For SiGe3O8 (P2/m), we seek the biaxial strain in the (100) plane at which the minimum direct gap equals 1.947 eV within 0.030 eV, using LDA calculations in FLEUR MaX-R8.1. Structural relaxation was done beforehand, with r2SCAN. For reference, the available settings are -1, 0, +1 and +2 %, and no others.

At 0 %, the first calculation yields 2.278 eV.
The value is above the target, and a single run cannot tell the direction, so we try +1 % next. The result is 2.113 eV.
A linear estimate based on the two most recent runs points to about +2.0 %. Running at the nearest setting, +2 %, gives 1.962 eV.
The value is now close enough to 1.947 eV, and the search ends after three runs.

Below, the runs described in this text are set out in the order they were done.

| strain (%) | minimum direct gap (eV) |
|---|---|
| 0 | 2.278 |
| 1 | 2.113 |
| 2 | 1.962 |